## TiSiC2 (P3m1): the biaxial strain in the (0001) plane required for a prescribed minimum direct gap

The aim was to find the biaxial strain in the (0001) plane that brings the minimum direct gap of TiSiC2 (P3m1) to 0.839 eV, within a tolerance of 0.007 eV, on the basis of PBEsol calculations carried out in ABINIT. Runs can be carried out only at 0, +1, +2 and +3 %, with no intermediate settings.

Starting at 0 %, we obtain 0.797 eV. With the first run placed at one end of the range of settings and its result too low, all remaining candidates lie on a single side. Among them, +2 % comes next, and it gives 0.885 eV. A straight line through the last two runs reaches the target at about +1.0 %. The nearest available setting is +1 %, which gives 0.840 eV. The value is within the tolerance, which ends the search.

For completeness, every run discussed in this section is collected in the following table in chronological order.

```
strain (%)  minimum direct gap (eV)
0                             0.797
2                             0.885
1                             0.840
```